For ZrHf2TiO8 (Pmm2), the question was at which pressure its density would equal 8.284 g/cm³, to within 0.030 g/cm³. Runs with SevenNet-0 in SevenNet 0.13.0 were made to answer it. Runs could be performed only at 0, 5, 10 and 15 GPa.

A first run was made at 0 GPa and gave 7.787 g/cm³. Because pressure raises the density, and the value obtained so far was too low, the appropriate next setting was 5 GPa. It gave 8.041 g/cm³. A linear estimate from the last two runs put the target at about 9.8 GPa, so the next run was made at the nearest available setting, 10 GPa. It gave 8.264 g/cm³. The search was therefore finished, having reached 8.284 g/cm³ within the tolerance.